The aim is to find the pressure at which In2Ag2Si (Cm) has a mean nearest-neighbour distance of 2.7888 Å to within 0.0080 Å. Each run is an LDA calculation in SIESTA. Runs are restricted to 0, 4, 8 and 16 GPa, with no intermediate settings possible.

The search begins at 16 GPa, with a result of 2.7703 Å.
The current value is too low. It is known that pressure usually brings the atoms closer together. Accordingly, 8 GPa comes next and yields 2.8094 Å.
No setting meets the target. Adjacent settings 8 GPa and 16 GPa give results on either side of 2.7888 Å, neither within the tolerance. With 2.7703 Å, 16 GPa is the closer of the two. A linear estimate between them places the target at about 12.2 GPa.